Out of 11 crystals that contain arsenic, one with a longitudinal speed of sound of 3.73 km/s is wanted, within 0.08 km/s. The longitudinal speed of sound of each candidate is calculated separately, with PET-MAD-S 1.6 in UPET 0.3.1. The table below lists the mean atomic mass of each candidate, which is already known.

| candidate | structure | mean atomic mass (u) |
|---|---|---|
| NbMoAs4 | Cm | 81.42 |
| In3AsPN | P3m1 | 77.39 |
| In4B4As3P5 | Pmm2 | 55.13 |
| BaAgAs | P6_3/mmc | 106.71 |
| Ca3Ag3As2P | P-6 | 69.41 |
| GaAs | R-3m | 72.32 |
| TaNb3As2P2 | Cm | 83.93 |
| GaIn2As2P | Cm | 80.03 |
| GaIn3Sb3As | Amm2 | 106.80 |
| AlIn2As3 | I-4m2 | 80.23 |
| GaIn2SbAs2 | P3m1 | 95.16 |

In earlier results for crystals that contain arsenic, the mean atomic mass and the longitudinal speed of sound mostly move in opposite directions, so that a higher mean atomic mass tends to mean a lower longitudinal speed of sound. The candidates are picked with this in mind.

1. We start with TaNb3As2P2, which gives 5.93 km/s.
2. This is too high, so the next candidate has a higher mean atomic mass: GaIn3Sb3As, whose mean atomic mass is 106.80 u. It gives 3.71 km/s.

This crystal meets the requirement, and the search ends here.